Calculations with r2SCAN, run in VASP, are used to locate the thickness of a film with (010) faces at which the density of states near the Fermi level of NbW (Cmmm) comes to 0.732 states/eV per atom, with a tolerance of 0.010 states/eV per atom. Relaxation of the crystal structures had been carried out with PBE before the present calculations. Calculations are available at 6.8, 11.4, 15.9 and 20.5 Å and at no other settings.

The first run, at 6.8 Å, gives 1.029 states/eV per atom. Too high a value from the first run, made at the end of the available range, leaves only one direction open. The next run therefore uses 15.9 Å and gives 0.771 states/eV per atom. The last step went in the right direction but not far enough, so the next run goes further, to 20.5 Å. It gives 0.738 states/eV per atom. The target of 0.732 states/eV per atom is thereby met within the tolerance, after three runs in all.

All runs described above are collected in the following table, in the order in which they were carried out.

| thickness (Å) | DOS within 0.2 eV of the Fermi level (states/eV per atom) |
|---|---|
| 6.8 | 1.029 |
| 15.9 | 0.771 |
| 20.5 | 0.738 |